At which thickness of a film with (110) faces does the minimum direct gap of ZnSe (zinc blende) come to 1.875 eV, within 0.030 eV? We answer this with PBE+D4 calculations in VASP. We take the crystal structures as relaxed with PBEsol and do not relax them again. Runs are available at 4, 6, 8 and 10 Å and at no other setting.

Our first run uses 4 Å and returns 2.446 eV.

The opening run at the edge of the range returns a value above the target. That leaves settings on one side only, and 6 Å comes next, with a result of 2.003 eV.

Since the last step goes the right way but stops short, we move on to 10 Å and get 1.856 eV.

The value is close enough to the target, so the search concludes after three runs.